At which pressure does the lattice parameter c of Be3AlBi2P (P-6m2) reach 10.9505 Å, within 0.0200 Å? I answer this with PBE calculations in VASP 6.6.1. The available settings are 0, 2, 4 and 8 GPa, and I have no runs between them.

The run at 2 GPa comes first and gives 11.0447 Å.

The last result was too high. Since pressure usually shortens the lattice parameters, the target lies toward 4 GPa, and that run gave 10.9446 Å.

This is within the tolerance, so I stopped after two runs.

Interpolating between the runs, I estimate that exactly 10.9505 Å lies at about 3.88 GPa.